We look for the strain along [1-100] under uniaxial stress that brings the mean nearest-neighbour distance of Bi4Te3S3 (R3m) to 2.9547 Å within 0.0004 Å, using PBE+D3(BJ) in VASP 6.6.1. Runs are possible at -2, -1, 0, +1 and +2 %, and at no other setting.

We begin with 0 %. The result is 2.9532 Å. The current result is too low. We use the fact that stretching a crystal usually moves its atoms apart and choose +1 % as the next setting. This run gives 2.9540 Å. Through the last two results, a straight line hits the target near +1.9 %. At +2 %, the nearest setting we can use, we get 2.9549 Å. With this run the target 2.9547 Å is met within the tolerance. The search is complete after three runs.

The following table collects the runs in the sequence in which they are carried out.

```
strain (%)  mean nearest-neighbour distance (Å)
0                                        2.9532
1                                        2.9540
2                                        2.9549
```